Determination of the biaxial strain in the (001) plane that gives NiRuSiGe (Pm) a specified volume per atom

Calculations with MACE-MPA-0 in MACE 0.3.16 are used to find the biaxial strain in the (001) plane at which the volume per atom of NiRuSiGe (Pm) comes to 13.255 Å³, to within 0.020 Å³. Calculations are available only at -3, -2, -1 and 0 %.

Starting at -2 %, the calculation gives 13.406 Å³. Stretching a crystal usually gives it more volume, as is known. As the value so far is too high, the search continues with -3 %, which produces 13.259 Å³. With this result inside the tolerance, the search is complete after two runs.